This search looks among 11 crystals of space group C222 for one whose mean nearest-neighbour distance is 2.0229 Å within 0.0400 Å, calculating candidates one by one with PET-OMAD-S in UPET.

The following table collects the mean atomic mass, which is known in advance for all candidates.

| candidate | mean atomic mass (u) |
|---|---|
| Si2Ge3Pb | 80.2 |
| Nb8CN5 | 58.9 |
| Ti2GeO6 | 29.4 |
| HfNb2Si6 | 59.2 |
| Mg3Cu2Ag3 | 65.5 |
| CdAuPb8 | 196.7 |
| WMo2Sn6 | 120.9 |
| Ga6AsP5 | 54.0 |
| Ti2TaSi6 | 49.5 |
| ZrTaW2Si8 | 72.0 |
| Ge2BiSb3Se8 | 96.5 |

Since earlier results for crystals of space group C222 show a higher mean atomic mass mostly accompanying a larger mean nearest-neighbour distance, the search among them relied on this tendency. The search starts with HfNb2Si6, for which the mean nearest-neighbour distance is 2.5862 Å. This is too high, so a crystal with a lower mean atomic mass comes next: Ti2GeO6, whose mean atomic mass is 29.4 u. It gives 1.7689 Å. A straight line through the last two results puts the target at a mean atomic mass of about 38.7 u. Of the remaining candidates, Ti2TaSi6 comes closest (49.5 u), and it gives 2.5402 Å. Taken together, the results so far and the rule that guided the search place the wanted crystal at a mean atomic mass between 29.4 u and 49.5 u, yet none of the candidates still untried falls in that interval. The closest result came from Ti2GeO6, at 1.7689 Å, and the search ends here after three runs.